# Crystals of space group P3m1 that contain tungsten screened by density of states near the Fermi level

We seek, among 10 crystals of space group P3m1 that contain tungsten, one whose density of states near the Fermi level is 0.66 states/eV per atom within 0.02 states/eV per atom, calculating the density of states near the Fermi level of one candidate at a time with PBE in CP2K. All structures were first relaxed with r2SCAN.

Each candidate, with its mean atomic mass, which is already known:

| candidate | mean atomic mass (u) |
|---|---|
| HfWCN | 97.1 |
| NbW | 138.4 |
| TiW | 115.9 |
| TaWSi2C4 | 58.6 |
| WMo | 139.9 |
| TaW | 182.4 |
| AlW | 105.4 |
| Nb3WMo2C3 | 76.7 |
| ZrWC | 95.7 |
| AlWN2 | 59.7 |

Trend for crystals of space group P3m1 that contain tungsten from earlier results: higher mean atomic mass, mostly higher density of states near the Fermi level. The candidates are chosen accordingly. The first candidate is ZrWC. Its density of states near the Fermi level: 0.51 states/eV per atom. Below the target, so the choice moves to a higher mean atomic mass. TiW (115.9 u) gives 1.33 states/eV per atom. The last two results, joined by a straight line, place the target near a mean atomic mass of 99.4 u. HfWCN, with 97.1 u, comes nearest and gives 0.38 states/eV per atom. The linear estimate for the mean atomic mass is about 102.6 u, and of the remaining candidates AlW comes nearest, with 105.4 u. It gives 0.65 states/eV per atom. The target is 0.66 states/eV per atom, and this crystal meets it. Total: four runs.